# Search for a given effective electron mass in crystals of space group Pmm2

One candidate at a time, LDA runs in GPAW look for a crystal among 10 crystals of space group Pmm2 with an effective electron mass of 0.528 mₑ, within 0.020 mₑ. All crystal structures had been relaxed with another method, PBEsol, before these runs.

The table lists the minimum direct gap of each candidate, as known from earlier calculations.

```
candidate	minimum direct gap (eV)
ZnBeCd2Se4	0.958
Sr2LaNbO6	2.559
Ba2ScTaO6	1.204
BaHf2PbO6	3.647
Al4SbAs2P	0.701
BeCd2PbSe4	1.004
Ga3As2P	0.735
Sr2ZrHfO6	3.726
MgBeCd2Se4	1.263
BaZr2PbO6	3.514
```

Earlier results for crystals of space group Pmm2 show that a larger minimum direct gap mostly goes with a larger effective electron mass, which guides the choice.

The search starts with Ba2ScTaO6, which gives 0.476 mₑ.

To go up, the next choice is MgBeCd2Se4, whose minimum direct gap of 1.263 eV is larger. It gives 0.127 mₑ.

Against the rule of thumb, MgBeCd2Se4 lands further from the target. The minimum direct gap alone does not decide the result, and the search continues. Since the result falls short of the target, the next candidate is chosen with a larger minimum direct gap. This is Sr2LaNbO6, with a minimum direct gap of 2.559 eV, and its calculation yields 0.541 mₑ.

With this result the search has found its crystal, after three runs.